Among 10 crystals of space group R3m that contain nitrogen, one with a band gap of 3.1 eV is sought. The tolerance is 0.1 eV. Candidates are calculated one after the other with WC in Quantum ESPRESSO. The geometries were not relaxed in these runs. They had been relaxed with r2SCAN before. The mean atomic mass needs no calculation here. The known values are listed below.

| candidate | mean atomic mass (u) |
|---|---|
| NaCNO | 16.3 |
| YSc2Ga2N5 | 38.8 |
| YSc2In2N5 | 47.8 |
| ZrHf2CN | 94.8 |
| AlBN2 | 16.5 |
| YSc2Al2N5 | 30.3 |
| ZrTi2Ta2N5 | 61.9 |
| ZrMoCN | 53.3 |
| ZrTi2Nb2N5 | 44.3 |
| KNO3 | 20.2 |

Earlier results cover crystals of space group R3m that contain nitrogen. In them, a smaller band gap usually accompanies a higher mean atomic mass. That trend guides which candidate comes next.

1. The search starts with ZrMoCN. The result is 0.0 eV.
2. Too low. The next pick is NaCNO, whose mean atomic mass is lower, at 16.3 u. The result is 4.5 eV.
3. Linear estimate: the target lies at a mean atomic mass of about 27.8 u. Among those left, YSc2Al2N5 is closest, with 30.3 u. It gives 0.3 eV.
4. A straight line through the last two results puts the target at a mean atomic mass of about 21.0 u. Of the remaining candidates, KNO3 comes nearest, at 20.2 u. It gives 3.0 eV.

This crystal is the one sought. The search ends.